Locating a target shear modulus among crystals that contain lithium

Among 13 crystals that contain lithium, one with a shear modulus of 21.0 GPa to within 0.9 GPa is sought. Each candidate in turn is calculated with PET-MAD-S 1.6 in UPET. The table below lists the volume per atom of each candidate, taken from calculations made earlier.

```
candidate     structure  volume per atom (Å³)
Li7Ag2N3           R-3m                 11.58
Li4MgHg2Ge          R3m                 17.58
Li2In2Ag            R3m                 18.90
LiZnPSe4            I-4                 24.95
Li4CuAgP2           R3m                 13.08
Na4LiH5          I4/mmm                 12.63
LiScSeS            P3m1                 22.53
LiIn2Rh         Heusler                 16.83
KLiPbN2           P-4m2                 18.68
Na3Li3Br2Cl4       C2/m                 20.83
LiPSe2               Cc                 21.91
Li2Ag3Au3         P-6m2                 16.50
Li2AlInSe4          I-4                 24.75
```

For crystals that contain lithium, previous results indicate that the shear modulus is mostly lower where the volume per atom is larger. The search uses this to select candidates. The calculation for the first candidate, Na3Li3Br2Cl4, yields 15.9 GPa. The value falls short of the target, so the search moves to a smaller volume per atom, taking KLiPbN2 (18.68 Å³). Its result is 15.6 GPa. The rule of thumb fails for KLiPbN2, whose result lies further from the target. Other things besides the volume per atom matter, and the search continues. To raise the value, a crystal with a smaller volume per atom is needed. Li2Ag3Au3, with 16.50 Å³, gives 21.1 GPa. This crystal meets the target, and the search ends after three runs.